Target: a maximum atomic spin moment of 3.98 μB, within 0.03 μB, among 12 crystals of space group P-3m1. Each candidate is calculated in turn with PBE+D3(BJ) in GPAW 26.7.0.

Earlier calculations give the following values of mean nearest-neighbour distance for the candidates.

```json
[
  {"candidate": "VMoS4", "mean nearest-neighbour distance (Å)": 2.372},
  {"candidate": "Mn2Sb2Te5", "mean nearest-neighbour distance (Å)": 2.894},
  {"candidate": "Nb3VSe4S4", "mean nearest-neighbour distance (Å)": 2.491},
  {"candidate": "Ti2VSnSe8", "mean nearest-neighbour distance (Å)": 2.575},
  {"candidate": "NbReS4", "mean nearest-neighbour distance (Å)": 2.422},
  {"candidate": "VWS4", "mean nearest-neighbour distance (Å)": 2.376},
  {"candidate": "VSnSe4", "mean nearest-neighbour distance (Å)": 2.612},
  {"candidate": "Hf2VSnSe8", "mean nearest-neighbour distance (Å)": 2.641},
  {"candidate": "Hf3V2Te10", "mean nearest-neighbour distance (Å)": 2.798},
  {"candidate": "Ga2NiS4", "mean nearest-neighbour distance (Å)": 2.286},
  {"candidate": "VSn2Se6", "mean nearest-neighbour distance (Å)": 2.652},
  {"candidate": "ZrVSe2S2", "mean nearest-neighbour distance (Å)": 2.529}
]
```

The choice was guided by earlier results for crystals of space group P-3m1: where the mean nearest-neighbour distance is larger, the maximum atomic spin moment is mostly larger as well. The search starts with VSnSe4, for which a maximum atomic spin moment of 1.28 μB is obtained. The result is too low, so a crystal with a larger mean nearest-neighbour distance is taken next: Mn2Sb2Te5, with 2.894 Å. It gives 3.99 μB. With 3.99 μB, Mn2Sb2Te5 meets the target. This took two runs.